# Tuning the strain normal to the plane of InFePN (Pmm2) through the biaxial strain in the (001) plane

We want to know the biaxial strain in the (001) plane for which the strain normal to the plane of InFePN (Pmm2) comes to -3.81 % within 0.40 %. Calculations with PBEsol, carried out in GPAW 26.7.0, will tell us. The set of possible settings is fixed: runs can be made at -3, -1.5, +1.5 and +3 %, but not at any other value.

We begin with a run at -1.5 %, which gives 1.76 %.

Since the value is too high and a crystal that is stretched in a plane usually gets thinner across it, there is no need to test settings on the other side. The next run, at +3 %, produces -3.55 %.

This meets the target of -3.81 % within the tolerance, and the search is complete.